Here the question is at which biaxial strain in the plane normal to [111] the volume per atom of TiC (rock salt) comes to 9.99 Å³ (within 0.01 Å³). Calculations with PBEsol in the unnamed code provide the answer. Runs are available at -2.5, -2.08, -1.25, -0.42, 0, +0.42, +0.83, +1.25, +1.67, +2.08 and +2.5 % and at no other settings.

At 0 %, the starting point, the result is 9.89 Å³. The value so far is too low. Since stretching a crystal usually gives it more volume, the next run moved to +1.25 %, which gave 10.06 Å³. The linear estimate based on the last two runs is about +0.74 %. Running at +0.83 %, the nearest setting on offer, gives 10.01 Å³. The runs at 0 % and +0.83 % bracket the target. At +0.42 %, in between them, we obtain 9.95 Å³. We could not find a setting within the tolerance of the target. The neighbouring settings +0.42 % and +0.83 % give results on either side of 9.99 Å³, and +0.83 % is the closer one at 10.01 Å³. A linear estimate between them reaches the target near +0.69 %.